The aim was to find the biaxial strain in the (100) plane for which the in-plane stress of Si5Ge3 (Amm2) equals 2.0 GPa to within 0.4 GPa. To this end, PBEsol calculations were run with the unnamed plane-wave code. Runs are available at -2, -1, +1 and +2 % only.

The search was started at +2 %. The result was 3.6 GPa. A value that is too high has been obtained up to this point. Since more stretching needs more tensile stress, the setting +1 % is selected next, and the result is 1.8 GPa. The tolerance is met, and the search is concluded with two runs in total.